# Finding the share of Cu replaced by Ag that gives CuPSe (Pnma) the wanted lattice parameter c

For CuPSe (Pnma), which share of Cu replaced by Ag gives a lattice parameter c of 5.744 Å within 0.030 Å? Calculations with PET-OMat-S in UPET 0.3.1 answer this. The calculations cover 0, 25, 50, 75 and 100 %. No other settings are available.

First run, at 25 %: 5.569 Å. Below target. We try 75 % to learn which way to move. It gives 5.848 Å. A straight line through the last two runs reaches the target at about 56 %. The nearest available setting is 50 %. It gives 5.734 Å. The target was 5.744 Å. This result is within the tolerance, so the search stops.